**Dependence of the volume per atom of AlInO3 (cubic perovskite) on the pressure**

For AlInO3 (cubic perovskite), the pressure is varied until the calculated volume per atom equals 10.02 Å³ within 0.02 Å³. All runs use PBEsol in GPAW. Calculations are available only at the settings 0, 2, 4, 6 and 8 GPa.

The search begins at 2 GPa, where the result is 9.91 Å³. At this stage the value was too low. It is known that pressure lowers the volume per atom. The search therefore turned to 0 GPa, and the result was 10.01 Å³. This is close enough to the target of 10.02 Å³, and the search stops.